**Screening crystals that contain aluminium for a prescribed effective electron mass**

A crystal with an effective electron mass of 0.297 mₑ within 0.020 mₑ is sought among 12 crystals that contain aluminium. The calculations, performed one candidate at a time, employ PBE+D3(BJ) in VASP 6.6.1.

The band gap of each candidate, known from earlier calculations, is listed below.

| candidate | structure | band gap (eV) |
|---|---|---|
| AlGa3Te2Se2 | Cm | 0.47 |
| Al4Te2SeS | P3 | 0.87 |
| Al2PBrCl2 | P2/m | 1.93 |
| AlGa3In4Se5S3 | Pm | 0.75 |
| AlB5P3N3 | Cm | 0.42 |
| AlB3P2N2 | Pmm2 | 0.56 |
| NbAlBr2N2 | Pm | 1.04 |
| AlSb | wurtzite | 1.02 |
| Al3GaB4N8 | Pmm2 | 2.24 |
| AlCuBr4 | Cmmm | 0.46 |
| AlGa3SeS3 | P3m1 | 1.41 |
| Al2SbAs | R3m | 0.48 |

Earlier results for crystals that contain aluminium show that those with a larger band gap mostly also have a larger effective electron mass. This tendency guides the choice of candidates.

For the first candidate, AlB3P2N2, the calculation yields 0.508 mₑ. With the result too high, AlCuBr4 is selected for its smaller band gap (0.46 eV). Its calculated value is 0.298 mₑ. This identifies the crystal sought, and no further candidates need to be examined.